Which of 10 crystals that contain germanium comes to a maximum zone-centre phonon frequency without LO shift of 396.61 cm⁻¹, within 20.00 cm⁻¹, was determined through successive PBEsol calculations in GPAW, one candidate per run. The candidates and their mean nearest-neighbour distance, as known from earlier calculations, are set out below.

```json
[
  {"candidate": "Co2PtGe", "structure": "Heusler", "mean nearest-neighbour distance (Å)": 2.535},
  {"candidate": "Si3Ge", "structure": "R3m", "mean nearest-neighbour distance (Å)": 2.366},
  {"candidate": "BaGe2", "structure": "CdI2 type", "mean nearest-neighbour distance (Å)": 2.827},
  {"candidate": "RuMoGe", "structure": "P-6m2", "mean nearest-neighbour distance (Å)": 2.551},
  {"candidate": "GeC3O8", "structure": "C2", "mean nearest-neighbour distance (Å)": 1.407},
  {"candidate": "BeGeAs2", "structure": "R3m", "mean nearest-neighbour distance (Å)": 2.298},
  {"candidate": "Si6GeC5", "structure": "P31m", "mean nearest-neighbour distance (Å)": 1.939},
  {"candidate": "Ge2PNO", "structure": "Cc", "mean nearest-neighbour distance (Å)": 1.914},
  {"candidate": "Si4Ge5Sn", "structure": "I-4", "mean nearest-neighbour distance (Å)": 2.427},
  {"candidate": "SiGe5", "structure": "Imm2", "mean nearest-neighbour distance (Å)": 2.425}
]
```

Earlier results for crystals that contain germanium show that those with a larger mean nearest-neighbour distance mostly have a lower maximum zone-centre phonon frequency without LO shift, and this trend guided the choice.

For Co2PtGe, the first crystal calculated, the maximum zone-centre phonon frequency without LO shift is 217.54 cm⁻¹. As the value is below the target, BeGeAs2 is chosen next for its smaller mean nearest-neighbour distance of 2.298 Å, and it gives 530.00 cm⁻¹. The straight line connecting the two most recent results reaches the target at a mean nearest-neighbour distance of about 2.399 Å, so SiGe5, with 2.425 Å, is calculated next. It gives 388.26 cm⁻¹. This crystal is therefore the one that was sought, and the search ended there.